## Screening crystals of three elements by volume per atom

Target: a volume per atom of 11.6 Å³, tolerance 0.4 Å³, among 11 crystals of three elements. The calculations use PBE+U in VASP and treat one candidate at a time. For every candidate, the mean atomic mass is known in advance:

| candidate | mean atomic mass (u) |
|---|---|
| TbNiO3 (Pnma) | 53.1 |
| SmEuCo10 (Pmmm) | 74.3 |
| Eu6Ni16Si7 (Fm-3m) | 70.6 |
| EuNi2Ge3 (I4/mmm) | 81.2 |
| Ta2FeO6 (P4_2/mnm) | 57.1 |
| Li4MnF8 (P2) | 18.1 |
| Hf2GeO6 (C222) | 58.4 |
| Eu2Bi2O5 (P2_1/c) | 89.1 |
| EuCd8Ag4 (I4/mmm) | 114.1 |
| Pr4Eu3Ir3 (P6_3mc) | 159.6 |
| MnSeO4 (Pnma) | 33.0 |

Earlier results on crystals of three elements guide the selection. Where the mean atomic mass is higher, the volume per atom is mostly larger as well.

For SmEuCo10, the first candidate, the calculation gives 14.2 Å³. That is too high, so the next candidate has a lower mean atomic mass: Ta2FeO6, at 57.1 u. It gives 12.0 Å³. The value falls within the tolerance, which makes this the crystal the search looks for.